# Screening crystals with the cubic perovskite structure that contain oxygen for a target elastic constant C12

The question is which of 13 crystals with the cubic perovskite structure that contain oxygen has an elastic constant C12 of 145 GPa, to within 3 GPa. Candidates are calculated one after the other with PBEsol in VASP.

For each candidate, earlier calculations provide the mean nearest-neighbour distance. They are summarised below.

| candidate | mean nearest-neighbour distance (Å) |
|---|---|
| MgTiO3 | 2.06 |
| AlInO3 | 1.99 |
| NaTaO3 | 2.14 |
| KNbO3 | 2.16 |
| LaGaO3 | 2.09 |
| MoPbO3 | 2.15 |
| YCuO3 | 2.02 |
| CaWO3 | 2.13 |
| YVO3 | 2.04 |
| CsSbO3 | 2.24 |
| LuCuO3 | 2.01 |
| SrVO3 | 2.07 |
| TiGeO3 | 2.08 |

Earlier results for crystals with the cubic perovskite structure that contain oxygen show that the mean nearest-neighbour distance and the elastic constant C12 mostly move in opposite directions. This trend guides the choice of candidates.

KNbO3 is calculated first. The result is 77 GPa. The result is below the target. Moving to a smaller mean nearest-neighbour distance leads to AlInO3, whose mean nearest-neighbour distance is 1.99 Å. The calculation gives 145 GPa. This crystal meets the target of 145 GPa within the tolerance. Two runs were needed in total.